At which thickness of a film with (11-20) faces does the surface energy of Si3C (P3m1) reach 0.761 J/m², within 0.010 J/m²? This was determined with LDA calculations in SIESTA. At 6.7, 8.4, 10.1 and 11.8 Å, and at no other setting, runs could be performed.

A value of 0.900 J/m² is obtained in the first run, at 8.4 Å. With the result too high and no direction yet known, a second calculation at 6.7 Å gives 0.967 J/m². That step led away from the target. On the other side, at 11.8 Å, the value is 0.755 J/m². At 11.8 Å, the value of 0.755 J/m² agrees with 0.761 J/m² within the tolerance.